For ZrNbN2 (P4/mmm), we search for the share of Nb replaced by Ti at which the lattice parameter b equals 4.4460 Å within 0.0030 Å. All runs use PBEsol in Quantum ESPRESSO. Runs are possible at 0, 33.3, 66.7 and 100 %, and at no other setting.

We begin with 0 %. The result is 4.4628 Å.

The run at the extreme setting returns a value above the target. This leaves settings on one side only, and the next candidate there is 33.3 %. It yields 4.4463 Å. With this run the target 4.4460 Å is met within the tolerance. The search is complete after two runs.